A wanted elastic constant C33 among crystals that contain tungsten

Which of 13 crystals that contain tungsten has an elastic constant C33 of 496 GPa, within 20 GPa? The elastic constant C33 is calculated with MACE-MPA-0 in MACE 0.3.16, one candidate at a time. The volume per atom of each candidate is known from earlier calculations:

```
candidate,volume per atom (Å³)
TiAl3Co3W (R-3m),13.17
TiW2 (CdI2 type),16.09
ZrWN2 (P-3m1),11.20
NbCo6W (P-6m2),11.91
WAs2 (I4/mmm),17.82
TaWMoN3 (R3),10.33
Co3Ni3PtW (P-4m2),12.00
Al3WN4 (P-6m2),9.12
Co3WSi3Ge (R3),12.21
TaNb2WC4 (P4/mmm),11.12
TiTaW2 (P4mm),16.76
CrWN (P4/nmm),10.93
RuWN2 (P4/mmm),10.04
```

Earlier results for crystals that contain tungsten show that those with a larger volume per atom mostly have a lower elastic constant C33. This guides the choice of the next candidate. For NbCo6W, the first candidate, the result is 449 GPa. Below the target. Next is ZrWN2, with a volume per atom of 11.20 Å³, which is smaller. The calculation gives 501 GPa. Since this lies within the tolerance, the search ends with this crystal.